Finding the biaxial strain in the (0001) plane that gives Ta3ReS8 (P-6m2) the density I want

To find the biaxial strain in the (0001) plane at which Ta3ReS8 (P-6m2) has a density of 6.79 g/cm³ (within 0.03 g/cm³), I ran a series of rev-vdW-DF2 calculations with Quantum ESPRESSO. Runs are only possible at 0, +1.5, +3 and +4.5 %, so the answer has to come from one of those settings.

A first calculation at +4.5 % comes out at 6.64 g/cm³. The value so far is too low, and since stretching a crystal usually lowers its density, the next setting to try is +3 %, which gives 6.81 g/cm³. The run at +3 % gives 6.81 g/cm³, which satisfies the target, and the search ends after two runs.